For SrF2 (fluorite), the biaxial strain in the (001) plane is sought at which the density equals 4.090 g/cm³ to within 0.004 g/cm³. The runs are done with PBE in Quantum ESPRESSO 7.5. Runs are available only at 0, +0.5, +1 and +1.5 %.

Starting at 0 % gives a value of 4.172 g/cm³. It is known that stretching a crystal usually lowers its density. The value so far being too high, +0.5 % was chosen next and gave 4.145 g/cm³.

A straight line through the last two runs reaches the target at about +1.52 %. The nearest available setting, +1.5 %, gives 4.090 g/cm³. This is within the tolerance. The search ends after three runs.